# Screening crystals of space group Pm by their formation energy

Calculations with PBE+D3(BJ) in VASP 6.6.1 are used to identify which of 13 crystals of space group Pm reaches a formation energy of -0.306 eV/atom, within 0.040 eV/atom, by taking the candidates one at a time. For each candidate, the mean atomic mass is known in advance, as shown in the following table.

| candidate | mean atomic mass (u) |
|---|---|
| Sn4SeS7 | 64.85 |
| Ga2Sb2TeSe4S | 85.85 |
| ZrTaW2SeS7 | 78.60 |
| ZrHfSe2S2 | 81.96 |
| ZrTiS6 | 41.43 |
| HfWSe2S2 | 97.40 |
| Re2W2TeSe3S4 | 102.74 |
| ReMo3Te4S4 | 92.73 |
| BiSb3Te2Se4 | 114.53 |
| Mo2Te3Se | 108.95 |
| TaSn3Te3Se5 | 109.56 |
| Cd2Hg2Te3S | 130.11 |
| W4Te5Se3 | 134.19 |

Earlier results for crystals of space group Pm show that those with a higher mean atomic mass mostly have a higher formation energy as well. This trend guides the choice of which candidate to try next.

For the first candidate, Re2W2TeSe3S4, the formation energy is found to be -0.444 eV/atom.

Since the value lies below the target, we turn to a crystal with a higher mean atomic mass, namely TaSn3Te3Se5 with 109.56 u, and obtain -0.193 eV/atom.

A straight line through the last two results puts the target at a mean atomic mass of about 106.49 u. Of the candidates left, Mo2Te3Se comes nearest, at 108.95 u, and it gives -0.319 eV/atom.

This is within the tolerance around the target of -0.306 eV/atom, so the crystal sought has been found.